**Choice of the pressure for a wanted change in volume per atom in TiIr3 (Cu3Au type)**

For TiIr3 (Cu3Au type), a change in volume per atom of -1.741 % is wanted, within 0.080 %. The pressure that gives it is found from PBEsol calculations in CP2K 2026.2. Calculations can be carried out at 2, 4, 6 and 8 GPa, and at no other settings.

The first run is made at 8 GPa. It gives -2.272 %. Too low a value was returned by the first run. That run had been made at an extreme setting. For this reason the remaining candidates all lie on one side, and 4 GPa is taken next. The result is -1.173 %. A straight line through the last two runs reaches the target at about 6.1 GPa. The nearest available setting is 6 GPa. It gives -1.731 %. With this, the tolerance is met after three runs. No further runs are made.